The question is at which pressure the mean nearest-neighbour distance of Ta3As5 (Pmmm) reaches 2.74 Å, within 0.01 Å. I answer it with PBE calculations in VASP. My calculations are restricted to the settings 0, 4, 8 and 12 GPa, so I cannot evaluate any value in between.

At 12 GPa, the first calculation yields 2.69 Å.

The result so far is too low. Since pressure usually brings the atoms closer together, I move to 4 GPa, which gives 2.72 Å.

From a straight line through the last two results, I expect the target near −1.3 GPa. At 0 GPa, the nearest setting I can use, the result is 2.74 Å.

This is within the tolerance, so I stop here.